We want the transverse strain of TiC (rock salt) to be 0.357 %, give or take 0.040 %. The setting we change is the strain along [001] under uniaxial stress. Each run is a PBEsol calculation in GPAW 26.7.0. Keep the available settings in mind. They are -2, -1, +1 and +2 %, and nothing in between.

At +2 %, the first run gives -0.354 %. With the value too low, we look to what we know: a crystal that is stretched in one direction usually shrinks across it. This points to -1 %, which gives 0.188 %. Using a straight line through the last two runs, we expect the target near -1.9 %. The closest setting is -2 %, and it gives 0.378 %. That falls within the tolerance. We are done after three runs.